## Searching among point defects in crystals that contain mercury for a crystal with a chosen change in volume per atom

The aim is to find which of 11 point defects in crystals that contain mercury has a change in volume per atom of -1.5 %, within 0.2 %, calculating one candidate at a time with PBE in the unnamed plane-wave code.

Each candidate's distance to the site's neighbours, taken from earlier calculations, appears in the following table.

```json
[
  {"candidate": "Cd5Hg2Te6Se", "crystal structure": "Imm2", "defect": "P-doped, cell of 28 atoms", "mean distance to neighbours (Å)": 2.532},
  {"candidate": "Hg2TeS", "crystal structure": "P-4m2", "defect": "12.5% Br, −0.5% biaxial strain in the (001) plane", "mean distance to neighbours (Å)": 3.122},
  {"candidate": "CaHgGeSe3", "crystal structure": "P-6", "defect": "Al-doped, cell of 36 atoms", "mean distance to neighbours (Å)": 2.313},
  {"candidate": "CdHgTeS", "crystal structure": "P-4m2", "defect": "P-doped, cell of 32 atoms", "mean distance to neighbours (Å)": 2.519},
  {"candidate": "Cd2Hg2Te3Se", "crystal structure": "R3m", "defect": "In-doped, cell of 32 atoms", "mean distance to neighbours (Å)": 2.873},
  {"candidate": "Hg5Te3Se2", "crystal structure": "R3m", "defect": "Ag-doped, cell of 30 atoms", "mean distance to neighbours (Å)": 2.758},
  {"candidate": "Zn3Cd8HgSe10S2", "crystal structure": "P1", "defect": "As-doped, cell of 24 atoms", "mean distance to neighbours (Å)": 2.540},
  {"candidate": "SrHg", "crystal structure": "CsCl type", "defect": "Ag-doped, cell of 32 atoms", "mean distance to neighbours (Å)": 3.460},
  {"candidate": "Mg4ZnHgSe2S4", "crystal structure": "Cm", "defect": "Bi-doped, cell of 24 atoms", "mean distance to neighbours (Å)": 2.778},
  {"candidate": "ZnCd3Hg2Te6", "crystal structure": "P3m1", "defect": "25% In", "mean distance to neighbours (Å)": 2.953},
  {"candidate": "Zn4Hg4SeS7", "crystal structure": "P3m1", "defect": "4.76% Bi", "mean distance to neighbours (Å)": 2.782}
]
```

The choice of candidates draws on earlier results for point defects in crystals that contain mercury, in which those with a larger distance to the site's neighbours mostly show a larger change in volume per atom. The first candidate is In-doped Cd2Hg2Te3Se, with a change in volume per atom of 0.8 %. Since the result is above the target, P-doped CdHgTeS is chosen next for its smaller distance to the site's neighbours of 2.519 Å. Its result is -0.5 %. Too high. Next is Al-doped CaHgGeSe3, whose distance to the site's neighbours of 2.313 Å is smaller, with a result of -2.0 %. After three runs, the search has not found the wanted crystal. The results so far, together with the rule that guided the search, place its distance to the site's neighbours between 2.313 Å and 2.519 Å, yet none of the untried candidates falls in that range. The closest result came from Al-doped CaHgGeSe3, with -2.0 %.